**A target product of resistivity and mean free path among crystals of space group P3m1 that contain platinum**

Which crystal, of 11 crystals of space group P3m1 that contain platinum, reaches a product of resistivity and mean free path of 6.8 ×10⁻¹⁶ Ω m², within 0.2 ×10⁻¹⁶ Ω m²? Candidates are calculated singly with PBEsol in VASP.

Earlier calculations give the Fermi velocity of each candidate:

| candidate | mean Fermi velocity (×10⁵ m/s) |
|---|---|
| AlCuPt2 | 6.16 |
| CuAgPt | 8.48 |
| FeNiPt | 3.98 |
| Al2CuPt | 6.90 |
| CoNiPt | 3.31 |
| AlCuPt | 6.97 |
| InAuPtSn | 8.83 |
| NiPdPt | 3.05 |
| AgPt2Ru | 3.24 |
| FeCoPt | 2.73 |
| AlPtIr | 7.11 |

Earlier results for crystals of space group P3m1 that contain platinum show that those with a higher Fermi velocity mostly have a larger product of resistivity and mean free path. This guides the choice of candidate. For Al2CuPt, the first candidate, the product of resistivity and mean free path comes out as 9.2 ×10⁻¹⁶ Ω m². The result exceeds the target, so a crystal with a lower Fermi velocity follows. FeNiPt, with 3.98 ×10⁵ m/s, gives 6.7 ×10⁻¹⁶ Ω m². The result lies within the tolerance, so this is the crystal being sought.